At what biaxial strain in the (001) plane does the volume per atom of GaAs (zinc blende) reach 23.28 Å³, to within 0.05 Å³? Calculations with PET-OMat-S in UPET answer the question. Only certain settings are open to the calculations here, namely -2.4, -1.6, -0.8 and 0 %.

We begin at −2.4 %, which yields 23.15 Å³. Because stretching a crystal usually gives it more volume, a value that is too low points towards −0.8 %. Running that setting yields 23.60 Å³.

On a straight line through the last two points, the target falls at about −1.94 %. The closest setting we can use is −1.6 %, and it yields 23.38 Å³. No setting meets the target of 23.28 Å³. It lies between the values for the adjacent settings −2.4 % and −1.6 %, and both fall outside the tolerance. −1.6 % comes closest, with 23.38 Å³. A simple linear interpolation puts the crossing point at around −1.95 %.